To find the share of Os replaced by Ru that gives TiOs (CsCl type) a lattice parameter a of 3.045 Å (within 0.001 Å), I ran VASP 6.6.1 with PBEsol at several settings. Keep in mind that the settings are limited to 0, 33.3, 66.7 and 100 %.

The starting point was 0 %, which gave 3.061 Å. My first run was at an end of the range. The value came out too high. That leaves settings on one side only, so I moved to 33.3 %. It gives 3.056 Å. That went the right way, but not far enough. Next was 66.7 %, further on. It gave 3.050 Å. From the last two runs, a linear estimate gives roughly 95 %. So I ran 100 %, the nearest setting. That gave 3.044 Å. This lies within the tolerance of the target. The search took four runs.